### Selecting from crystals that contain arsenic by effective hole mass

The task is to find, among 15 crystals that contain arsenic, one whose effective hole mass equals 0.24 mₑ within 0.02 mₑ. Calculations with PBE in VASP 6.6.1 are done one candidate at a time. We begin with known results. Earlier calculations provide the band gap of each candidate, as listed below.

| candidate | band gap (eV) |
|---|---|
| Al7As4P3 (C2) | 1.51 |
| Ga5AsP4 (Imm2) | 1.22 |
| Li2NbAsO6 (R-3) | 2.40 |
| Al3Ga3As5N (Pmm2) | 0.50 |
| Al4GaIn2As6P (Cm) | 0.89 |
| Ga3As2P (Cm) | 0.57 |
| Al7Sb5As2 (R3m) | 0.34 |
| SrMg2As2 (P-3m1) | 1.34 |
| Al3In2As5 (R3m) | 0.53 |
| AlGa5As6 (R3) | 0.39 |
| Al2Ga4Sb2AsP3 (Cm) | 0.40 |
| LiBeAs (P6_3/mmc) | 1.33 |
| Al3In3As5P (P3m1) | 0.49 |
| Al3InAs2P2 (Pmm2) | 1.19 |
| HfTl2As2S6 (P-3) | 1.64 |

Earlier results for crystals that contain arsenic show a pattern. Those with a larger band gap mostly have a larger effective hole mass. This guides the choice of candidates.

The search starts with Li2NbAsO6, which gives 2.19 mₑ.

Too high. We move to a smaller band gap and select AlGa5As6, with 0.39 eV. There the value is 0.08 mₑ.

A straight line through the two latest results suggests a band gap of about 0.54 eV. Since Al3In2As5 lies nearest, at 0.53 eV, it is calculated next. The value is 0.12 mₑ.

A straight line through the last two results puts the target at a band gap of about 0.95 eV. Of the remaining candidates, Al4GaIn2As6P comes nearest, at 0.89 eV. It gives 0.15 mₑ.

Too low. We move to a larger band gap and select Al3InAs2P2, with 1.19 eV. There the value is 0.25 mₑ.

This crystal meets the requirement, and the search ends.